**A wanted maximum atomic spin moment sought among crystals of space group I4/mmm**

Among 11 crystals of space group I4/mmm, one with a maximum atomic spin moment of 3.69 μB, within 0.10 μB, is sought. The maximum atomic spin moment is calculated for one candidate after another with PBE in VASP 6.6.1.

Values of the mean nearest-neighbour distance, obtained in earlier calculations, are given for each candidate in the following table.

\begin{tabular}{lr}
\hline
candidate & mean nearest-neighbour distance (Å) \\
\hline
Fe2NiPt & 2.6097 \\
Fe2PdPt & 2.6844 \\
Co2PdPt & 2.6576 \\
LaMn2Si2 & 2.5373 \\
CsMn2Bi2 & 3.0650 \\
YFe2B2 & 2.1903 \\
BaMnBiAs & 2.9673 \\
ZrMn4Al8 & 2.5562 \\
FeCo2 & 2.4577 \\
CaMn2Pb2 & 2.9136 \\
NdFe2Sb2 & 2.7659 \\
\hline
\end{tabular}

For crystals of space group I4/mmm, a larger mean nearest-neighbour distance has mostly been found together with a larger maximum atomic spin moment. The next candidate is chosen on this basis. NdFe2Sb2 is calculated first and yields 3.27 μB. As the value is too low, CaMn2Pb2 is calculated next, its mean nearest-neighbour distance being larger at 2.9136 Å. The result is 3.68 μB. This crystal is therefore the one sought, and the search is ended.